Calculations with SevenNet-0 in SevenNet are used to find which of 10 crystals of space group Cmmm has a Young's modulus of 60 GPa, within 5 GPa. They are made for one candidate at a time. Earlier calculations give the mean nearest-neighbour distance of every candidate. These values are collected in the following table.

```
candidate,mean nearest-neighbour distance (Å)
YSc2InN4,2.32
NbSeO,2.22
ThYNi4B4C2,1.88
FePb3S4,2.74
TiIr3O8,1.98
CoNiRu2Si4,2.48
TiSiO4,1.83
Cr2MoO9,1.84
YRu2ReSi2,2.57
Fe3Ni2Pt,2.47
```

The choice is guided by what earlier results show for crystals of space group Cmmm: a larger mean nearest-neighbour distance usually comes with a lower Young's modulus.

1. We begin with YRu2ReSi2 and obtain 135 GPa.
2. This is too high, so the next candidate should have a larger mean nearest-neighbour distance: FePb3S4, with a mean nearest-neighbour distance of 2.74 Å. It gives 58 GPa.

With this, the crystal that matches the target of 60 GPa has been found.